### Finding the pressure at which ZrRu (CsCl type) reaches a target Fermi velocity

We now ask at which pressure the Fermi velocity of ZrRu (CsCl type) reaches 6.609 ×10⁵ m/s, to within 0.090 ×10⁵ m/s, and we answer this with calculations using revPBE in SIESTA 5.4.2. Here the choice is limited: a run can be performed at 0, 5, 10 and 20 GPa, and at no other setting.

Our first run is made at 0 GPa and returns 5.839 ×10⁵ m/s.

A value that is too low at an end of the range tells us which way to go, since settings exist on one side only. The next step is 10 GPa, and this run gives 6.365 ×10⁵ m/s.

The last step went in the right direction but not far enough, so we move further on, to 20 GPa. It gives 6.803 ×10⁵ m/s.

The search ends without a setting that hits the target. The results for the neighbouring settings 10 GPa and 20 GPa bracket 6.609 ×10⁵ m/s, but neither lies within the tolerance. Interpolating linearly between them, the target would be reached at about 15.6 GPa, while the closest actual result is that of 20 GPa, 6.803 ×10⁵ m/s.